For InAuTeSe (P3m1), the pressure is sought at which the change in volume per atom equals -7.8 % to within 0.4 %. The runs were made in Quantum ESPRESSO 7.5 with PBE. Calculations can be carried out only at the following settings: 2, 4, 6 and 8 GPa.

A first run was made at 2 GPa, giving -4.6 %. As the value from the first run, made at the edge of the available settings, was too high, only settings on one side are left to be considered. The run with 6 GPa gives -10.7 %. The linear estimate based on the last two runs is about 4.1 GPa. Since 4 GPa is the nearest available setting, it was chosen, giving -7.9 %. This meets the target of -7.8 %: at 4 GPa, -7.9 % was obtained, after three runs in all.

The table below lists every run described above, in chronological order.

| pressure (GPa) | change in volume (%) |
|---|---|
| 2 | -4.6 |
| 6 | -10.7 |
| 4 | -7.9 |